**Ca3ZnF8 (Cmmm): steering its band gap with the biaxial strain in the (100) plane**

At which biaxial strain in the (100) plane does the band gap of Ca3ZnF8 (Cmmm) reach 5.49 eV, to within 0.01 eV? Calculations with PBEsol in VASP 6.6.1 answer the question. The available runs cover -3.6, -2.4, -1.2 and 0 % and nothing in between.

The search opens at -3.6 %, where the result is 5.60 eV. The search began at one boundary of the settings, where the value proved too high. Moving to the only side left, it tries -1.2 % and finds 5.55 eV. The direction was right, but the step was too short. A run at 0 %, further along, yields 5.49 eV. The value meets the target of 5.49 eV within the tolerance. The search is complete after three runs.